### Matching a wanted formation energy among crystals that contain gallium

We look among 8 crystals that contain gallium for a formation energy of −0.922 eV/atom, within 0.030 eV/atom. The formation energy is computed for a single candidate at a time, using PBEsol in Quantum ESPRESSO 7.5.

The mean atomic mass of every candidate is already known. The table lists it.

| candidate | structure | mean atomic mass (u) |
|---|---|---|
| YSc3Ga2N6 | Cm | 37.3 |
| Ga3In5N8 | Cmm2 | 56.0 |
| GaInP2 | I-42d | 61.6 |
| GaCuS2 | R-3m | 49.3 |
| Al4Ga4SbN7 | Cm | 37.9 |
| GaAgSe2 | I-42d | 83.9 |
| AlGaIn2SbAs3 | Cm | 84.1 |
| Ga4InAs2N3 | R3m | 58.6 |

The choice follows a trend seen in earlier results for crystals that contain gallium. In these crystals, the formation energy mostly rises with the mean atomic mass. A higher mean atomic mass usually means a higher formation energy.

1. For GaInP2, the first candidate, the formation energy is −0.300 eV/atom.
2. Too high. YSc3Ga2N6 has a lower mean atomic mass, namely 37.3 u, so it comes next. It gives −1.328 eV/atom.
3. A linear estimate puts the ideal mean atomic mass at about 46.9 u. Among those left, GaCuS2 is nearest with 49.3 u. It gives −0.395 eV/atom.
4. A linear estimate points to a mean atomic mass near 42.5 u. The nearest remaining candidate is Al4Ga4SbN7, with 37.9 u. Its result is −0.653 eV/atom.

So the search comes up empty. The wanted mean atomic mass should sit between 37.3 u and 37.9 u. That follows from the results so far and from the rule that guided the search. But none of the remaining candidates lies in that range. The closest was Al4Ga4SbN7, with −0.653 eV/atom.